### Target density of ZrC (rock salt) by varying the pressure

Using VASP and PBE, we sought the pressure at which the density of ZrC (rock salt) comes to 6.62 g/cm³, with a tolerance of 0.01 g/cm³. Runs are available only at 0, 2, 4 and 6 GPa.

The run at 0 GPa comes first and gives 6.56 g/cm³. So far the result is too low, and pressure raises the density. The search therefore moves to 4 GPa, with 6.67 g/cm³. A linear estimate from the last two runs puts the target at about 2.2 GPa, so we run the closest setting, 2 GPa, and get 6.62 g/cm³. This lies close enough to the target of 6.62 g/cm³, and the search is complete after three runs.